Aim: among 9 crystals of space group P3m1, find one with a band gap of 2.42 eV (tolerance 0.10 eV). Each candidate is calculated in turn with HSE06, using Quantum ESPRESSO 7.5. Before these runs the structures were relaxed with a different method, PBEsol.

Candidates with their known mean atomic mass:

| candidate | mean atomic mass (u) |
|---|---|
| LaLuO3 | 72 |
| RbLiS2 | 39 |
| ScBN2 | 21 |
| LuScO3 | 54 |
| KLiS2 | 28 |
| LuYO3 | 62 |
| CsRbZrF6 | 47 |
| NaLiS2 | 24 |
| LiAg2BrCl2 | 62 |

Guide for the search: among crystals of space group P3m1, the mean atomic mass and the band gap have mostly risen together in earlier results, a higher mean atomic mass going with a larger band gap. Began with LuYO3 and got 5.96 eV. That is above the target. Moved to a lower mean atomic mass with KLiS2, at 28 u. Result: 2.49 eV. This crystal meets the target of 2.42 eV. Search ended after two runs.